A survey of tin-doped crystals for a chosen maximum gap near the Fermi level

Which of 9 tin-doped crystals has a maximum gap near the Fermi level of 0.333 eV, within 0.040 eV? To find out, the maximum gap near the Fermi level is calculated for one candidate at a time with PBEsol in VASP 6.6.1. Earlier calculations give the distance to the site's neighbours of each candidate, and these values are listed in the table below.

| candidate | crystal structure | defect | mean distance to neighbours (Å) |
|---|---|---|---|
| BiBrO | – | Sn-doped, sheet, cell of 24 atoms | 2.20 |
| Si2Ge | Cm | Sn-doped, cell of 36 atoms | 2.55 |
| Ba2TaAlO6 | P4/mmm | Sn-doped, cell of 40 atoms | 2.08 |
| ScAlBi2O6 | R-3 | Sn-doped, cell of 40 atoms | 2.30 |
| GaIn3P4 | Amm2 | Sn-doped, −0.75% biaxial strain in the (001) plane, cell of 32 atoms | 2.60 |
| AlIn3As2P2 | Cmm2 | Sn-doped, cell of 32 atoms | 2.69 |
| Pb3O4 | P4_2/mbc | Sn-doped, cell of 28 atoms | 2.10 |
| NbZn2BiN4 | Pm | Sn-doped, −0.75% biaxial strain in the (010) plane, cell of 32 atoms | 2.20 |
| GaNO4 | I-4 | Sn-doped, cell of 24 atoms | 2.17 |

The choice of candidates is guided by what earlier results show for tin-doped crystals, namely that those with a larger distance to the site's neighbours mostly have a smaller maximum gap near the Fermi level.

The first candidate is Sn-doped AlIn3As2P2, and its maximum gap near the Fermi level comes out as 0.245 eV. That result is too low, so a crystal with a smaller distance to the site's neighbours comes next: Sn-doped GaIn3P4, whose distance to the site's neighbours is 2.60 Å. It gives 0.345 eV. With that, the search is over, since this crystal matches the target within the tolerance after two runs.